**Which isotropic strain brings YP (zinc blende) to the wanted volume per atom?**

This report tracks a search: we vary the isotropic strain for YP (zinc blende) until its volume per atom reaches 34.4 Å³ within 0.1 Å³, calculating with PBE in the unnamed code. We restrict the search to 0, +2.98, +3.4 and +3.63 %, since the setup allows runs at these settings only.

We begin with a run at 0 %, which gives 31.1 Å³. The current value is too low, and a stretched lattice has more volume per atom. The next run therefore uses +3.4 % and returns 34.4 Å³. The search ends here: +3.4 % gives 34.4 Å³, which meets the target.